## Screening crystals that contain scandium for a target band gap

The target is a band gap of 1.719 eV within 0.100 eV. Candidates are 9 crystals that contain scandium, calculated successively with rSCAN in Quantum ESPRESSO 7.5. Structures were relaxed beforehand with r2SCAN.

The table gives the known mean atomic mass of every candidate.

```
candidate  structure  mean atomic mass (u)
SrSc2TiO6        R32                 32.14
LaScO3          P3m1                 46.37
ScBN2           P3m1                 20.95
YScAl2N4          Cm                 30.48
Sc5BN6          P3m1                 26.64
Ca2ScNbO6     P4/mmm                 31.40
ScAl3N4        Pm-3m                 22.74
ScTaO4        Cmc2_1                 48.32
LaScAl2O6       Imm2                 33.38
```

The choice is guided by earlier results for crystals that contain scandium: those with a higher mean atomic mass mostly have a larger band gap. First, ScAl3N4 is calculated: 2.593 eV. Since the value lies above the target, we turn to ScBN2, whose mean atomic mass is lower at 20.95 u. It gives 1.665 eV. ScBN2 satisfies the target of 1.719 eV, giving 1.665 eV.